At which biaxial strain in the (0001) plane does the volume per atom of Ba3CaRu2O9 (P-3m1) come to 12.91 Å³, within 0.03 Å³? This question is answered here with LDA calculations in SIESTA 5.4.2. Only the settings -2, -1, 0, +1 and +2 % were available for the runs.

The first run, at 0 %, gives 13.21 Å³. It is known that stretching a crystal usually gives it more volume. As the current value was too high, this pointed towards -1 %, and that run returned 13.06 Å³. The last two runs give a straight line that meets the target at roughly -2.0 %, and the run at the closest available setting, -2 %, gives 12.91 Å³. That is within the tolerance, so this run concluded the search.

The following table brings together each of these runs, listed in the order they were done.

| strain (%) | volume per atom (Å³) |
|---|---|
| 0 | 13.21 |
| -1 | 13.06 |
| -2 | 12.91 |